Finding a target band gap among crystals that contain selenium

Which of 13 crystals that contain selenium has a band gap of 5.197 eV, within 0.100 eV? The band gap is calculated for one candidate at a time with TASK in GPAW. The crystal structures had been relaxed beforehand with r2SCAN. The mean atomic mass of each candidate is already known and is listed below.

```
candidate	structure	mean atomic mass (u)
In4Cu2AsPSe4	C222	84
CaCo2Se4	spinel	68
BeCdSeS	Pmm2	58
Zn2BeSe2S	Imm2	55
Zn2Cd2Te3Se	P3m1	102
Mg3Zn2Cd5Se4S6	P1	64
CdHg2Se2S	Imm2	117
Ge2Sb2Se5	Cm	87
Ag2Se	Cmcm	98
GaAuHg2Se3S	Cm	117
GeSe2	I-42d	77
MgSe	P4_2/mnm	52
Ge3Te2Se	C2/m	92
```

In earlier results for crystals that contain selenium, the band gap is mostly smaller when the mean atomic mass is higher. This is used to choose the next candidate.

Run 1 is GaAuHg2Se3S. Its band gap is 0.497 eV. The value is below the target, so MgSe comes next. Its mean atomic mass, 52 u, is lower, and its result is 5.150 eV. It matches the target of 5.197 eV. Search complete after two runs.